Identifying a crystal with a set maximum zone-centre phonon frequency without LO shift among crystals that contain calcium

Using UPET with PET-OMat-S, maximum zone-centre phonon frequency without LO shift is calculated candidate by candidate to find which of 12 crystals that contain calcium reaches 225.4 cm⁻¹ within 20.0 cm⁻¹. Previously calculated values of the volume per atom for all candidates are collected in the table that follows.

| candidate | volume per atom (Å³) |
|---|---|
| Ca2SbCl (P3m1) | 34.76 |
| Ca6SbPN2 (P4/mmm) | 22.11 |
| CaLa5 (C2/m) | 38.00 |
| CaHfN2 (I4_1/amd) | 13.03 |
| CaZnNiP2 (I-4m2) | 15.91 |
| CaZnIN (R3m) | 19.85 |
| CaCoF6 (R-3m) | 11.88 |
| SrCaTiFeO6 (F-43m) | 11.89 |
| Ca2AuGe (Amm2) | 25.15 |
| CaLi2 (I4/mmm) | 27.25 |
| Ca2Hg2SeC (P-6) | 22.37 |
| Ca3TeC (Pm-3m) | 25.40 |

For crystals that contain calcium, earlier results show that a larger volume per atom mostly goes with a lower maximum zone-centre phonon frequency without LO shift. This trend guides the choice of the next candidate.

1. The calculation for CaCoF6 comes first and returns 595.7 cm⁻¹.
2. A larger volume per atom is needed, and CaLi2 (27.25 Å³) is calculated next, returning 307.1 cm⁻¹.
3. Since the value is too high, Ca2SbCl is tried next, having a larger volume per atom of 34.76 Å³. It yields 229.8 cm⁻¹.

The result matches the target of 225.4 cm⁻¹, so this crystal is the one sought.